For BaSrHf2O6 (P4/mmm), the strain along [001] under uniaxial stress is sought at which the volume per atom equals 14.011 Å³ within 0.009 Å³. All runs use SCAN in VASP. The data cover the settings -1, -0.5, 0, +0.5 and +1 % and no others.

A first calculation at −0.5 % returns 13.963 Å³. Given that stretching a crystal usually gives it more volume, and that the present result is too low, the search continues with 0 %. The value there is 14.006 Å³. Here the result is close enough to 14.011 Å³ to fall within the tolerance, which ends the search.